# Band gap of CdSnO2 (P4mm) as a function of pressure

We look for the pressure that brings the band gap of CdSnO2 (P4mm) to 0.57 eV. A deviation of 0.02 eV is allowed. The method is LDA (VWN), in FLEUR MaX-R8.1. Relaxation of the structures was done earlier, with PBE+D3(BJ). Runs are possible only at 0, 1.5, 3 and 4.5 GPa.

First run: 1.5 GPa. Result: 0.42 eV.
The result is too low. To find which way to go, the next run is at 0 GPa. It gives 0.57 eV.
That is close enough. The search took two runs.